# WSi2 (I4/mmm): locating a target density of states near the Fermi level as a function of thickness of a film with (001) faces

A target density of states near the Fermi level of 0.365 states/eV per atom for WSi2 (I4/mmm), within 0.040 states/eV per atom, is approached by varying the thickness of a film with (001) faces, with each run computed using PW91 in FLEUR MaX-R8.1. The crystal structures had been relaxed beforehand with PBE. The accessible settings were limited to 3.9, 7.9, 11.8 and 15.7 Å, and no intermediate values were considered.

At 7.9 Å, a value of 0.614 states/eV per atom is obtained.

A value above the target is obtained, so a second point is required to establish the trend. At 11.8 Å, 0.507 states/eV per atom results.

The change was in the correct direction yet insufficient. A run further along, at 15.7 Å, yields 0.377 states/eV per atom.

With this value, the target of 0.365 states/eV per atom is reached within the tolerance after three runs, and the search was stopped.